# Crystals that contain manganese and the search for a wanted net spin moment per atom

We look among 10 crystals that contain manganese for one whose net spin moment per atom equals 1.494 μB to within 0.060 μB. Each candidate in turn receives a HISS calculation in the unnamed plane-wave code. We take the crystal structures from relaxations carried out beforehand with PBEsol.

The table below lists the density of states near the Fermi level for every candidate, taken from earlier calculations.

```
candidate  structure  DOS within 0.2 eV of the Fermi level (states/eV per atom)
Mn3Ge       P6_3/mmc                                                      0.354
MnNiSi      P6_3/mmc                                                      0.204
Mn3Si       P6_3/mmc                                                      0.328
Mn3As          Pm-3n                                                      0.517
MnInPd2      Heusler                                                      0.299
MnRuGe      P6_3/mmc                                                      0.290
MnAlGe        P4/nmm                                                      0.286
MnCoGe      P6_3/mmc                                                      0.214
Mn3Sn       P6_3/mmc                                                      0.390
MnGe2         I4/mcm                                                      0.318
```

For crystals that contain manganese, previous results indicate that density of states near the Fermi level and net spin moment per atom mostly rise together, so that a higher density of states near the Fermi level points to a larger net spin moment per atom. This serves as a guide in the search.

For Mn3Si, our first candidate, the calculation yields 2.513 μB. Since the result exceeds the target, the next candidate has a lower density of states near the Fermi level. We take MnNiSi (0.204 states/eV per atom) and find 1.319 μB. A linear estimate from the last two results places the target near a density of states near the Fermi level of 0.222 states/eV per atom. We take MnCoGe, the closest of those left at 0.214 states/eV per atom, and obtain 1.503 μB. This is the crystal the search looks for, and the search ends after three runs.